Which of 11 crystals with the zinc-blende structure has a maximum zone-centre phonon frequency without LO shift of 170.5 cm⁻¹, within 10.0 cm⁻¹? The maximum zone-centre phonon frequency without LO shift is calculated with PBE in VASP, one candidate at a time. The table below lists the volume per atom of every candidate, taken from earlier calculations.

\begin{tabular}{lr}
\hline
candidate & volume per atom (Å³) \\
\hline
SnPb & 40.4 \\
InN & 16.1 \\
BeO & 7.0 \\
InSb & 36.5 \\
HgTe & 36.9 \\
ScP & 26.1 \\
InP & 26.4 \\
TlI & 62.6 \\
ZnSe & 23.6 \\
TlBr & 52.7 \\
InAs & 29.6 \\
\hline
\end{tabular}

For crystals with the zinc-blende structure, earlier results indicate that the maximum zone-centre phonon frequency without LO shift is mostly lower where the volume per atom is larger. The choice of candidates follows this trend.

For SnPb, the first candidate, the maximum zone-centre phonon frequency without LO shift comes out at 132.8 cm⁻¹. To bring the value up, HgTe is chosen for its smaller volume per atom of 36.9 Å³. It yields 96.8 cm⁻¹. The result for HgTe moved away from the target, against the rule of thumb, so the volume per atom is not all that counts. The search continues. Since the value is below the target, the next candidate has a smaller volume per atom: InP at 26.4 Å³, giving 283.2 cm⁻¹. A straight line through the last two results puts the target at a volume per atom of about 32.7 Å³. Of the remaining crystals, InAs comes nearest (29.6 Å³) and gives 199.4 cm⁻¹. Too high. Next is InSb, whose volume per atom is larger at 36.5 Å³. Result: 164.7 cm⁻¹. This crystal meets the target of 170.5 cm⁻¹, and the search stops here.